Target for Cd2As3I (C2/c): density of 5.795 g/cm³, tolerance 0.010 g/cm³. The setting varied is biaxial strain in the (010) plane. Calculations use r2SCAN in VASP. The grid of settings is fixed at -1, 0, +1 and +2 %, so every run has to use one of these.

Run 1: 0 %, result 5.861 g/cm³. As stretching a crystal usually lowers its density, a value that is too high calls for a step toward +2 %. That run gives 5.725 g/cm³. A straight line through the last two runs reaches the target near +1.0 %. Nearest available setting +1 % gives 5.793 g/cm³. This is within tolerance of the target, so the search ends.